Finding the biaxial strain in its plane that gives RuCl2O (single layer) a chosen mean nearest-neighbour distance

I tried to determine the biaxial strain in its plane at which RuCl2O (single layer) reaches a mean nearest-neighbour distance of 2.100 Å, allowing a deviation of 0.002 Å. All runs were done with PET-MAD-S 1.6 in UPET. The settings available to me were -1, 0, +1 and +2 %, and no others.

The first calculation was at 0 %, and the result was 2.110 Å.

Because stretching a crystal usually moves its atoms apart, and my value was too high, I tried -1 % next and obtained 2.100 Å. Since this lies within the tolerance, I took it as the final result and stopped.